Finding the pressure that gives TiTaW2N4 (P3m1) the change in volume per atom I want

To find the pressure at which TiTaW2N4 (P3m1) has a change in volume per atom of -2.141 % (within 0.100 %), I ran a series of PBE calculations with VASP 6.6.1. Keep in mind that the available settings are limited to 1.5, 3, 4.5 and 6 GPa.

A first calculation at 4.5 GPa comes out at -1.809 %. The result lies above the target, and a second run at 1.5 GPa is needed to see which way the value moves. It comes out at -0.619 %. A straight line through the last two runs reaches the target at about 5.3 GPa. The nearest available setting is 6 GPa, which gives -2.378 %. Since 4.5 GPa and 6 GPa are neighbours and their results fall on either side of -2.141 %, there is no setting left between them to try. Neither is within the tolerance, so the best we can report is 6 GPa with -2.378 %, along with a linear estimate of about 5.4 GPa for where the target would be reached.